We have 9 crystals of three elements. We want one with a density of 7.44 g/cm³, give or take 0.20 g/cm³. Each candidate is calculated in turn with PBE in VASP.

For each candidate, the mean atomic mass is already known:

| candidate | structure | mean atomic mass (u) |
|---|---|---|
| AlGa3Sb2 | P3m1 | 79.9 |
| Zr2AlN3 | P6/mmm | 41.9 |
| GeBiBr5 | P4/mmm | 97.3 |
| Na4AlO | P4/mbm | 22.5 |
| LiAl5B | P4/mmm | 21.8 |
| Ag3BiAs | P4/nmm | 121.5 |
| CdH2O2 | I4/mmm | 29.3 |
| ZnBe2Se3 | P1 | 53.4 |
| Ca3TiN | Pm-3m | 36.4 |

Earlier results on crystals of three elements help here. Where the mean atomic mass is higher, the density is mostly higher. The next candidate is chosen on this basis. We calculate ZnBe2Se3 first. Its density is 4.57 g/cm³. We are below the target. We pick a crystal with a higher mean atomic mass. That is GeBiBr5, with 97.3 u, and it gives 5.65 g/cm³. The last result is too low. So the next candidate has a higher mean atomic mass: Ag3BiAs, at 121.5 u. It gives 7.52 g/cm³. This is the crystal we were looking for. Its result matches the target, 7.44 g/cm³.